Task: among 9 crystals that contain bromine, find one with an elastic constant C11 of 39.1 GPa to within 4.0 GPa. Candidates are calculated one after another with PBE+D3(BJ) in VASP. For a start, here is the volume per atom of each candidate from earlier calculations.

```
candidate,volume per atom (Å³)
LuScBr2O2 (P4mm),18.6
PtPBr (P3m1),21.0
CuIBr (P-4m2),28.1
Sn2I3Br (P3m1),38.7
HfCdBr6 (R3),31.1
ZrAsBr (P3m1),25.4
TiPBr (P3m1),20.7
MgBr2 (CdI2 type),26.3
Mg2IBr3 (P3m1),28.1
```

Earlier work on crystals that contain bromine suggests a rule of thumb: where the volume per atom is larger, the elastic constant C11 is mostly lower. We follow it here. First candidate: ZrAsBr, with an elastic constant C11 of 91.4 GPa. Too high, so we chose HfCdBr6, with a larger volume per atom of 31.1 Å³. It gives 28.3 GPa. Too low, so we chose CuIBr, with a smaller volume per atom of 28.1 Å³. It gives 37.6 GPa. This one fits 39.1 GPa within the tolerance, so the search ends here after three runs.